This section finds the biaxial strain in the (100) plane that gives TiO2 (P4_2/mnm) an in-plane stress of 3.45 GPa. The tolerance is 0.70 GPa. Buckingham calculations in LAMMPS are used. Calculations can be done at -2.4, -1.2, +1.2 and +2.4 % only.

The search begins at -2.4 %, which gives -7.82 GPa.

So far the value is too low. We know that more stretching needs more tensile stress. The search therefore moves to +1.2 % and obtains 3.60 GPa.

This is within the tolerance, so the search ends.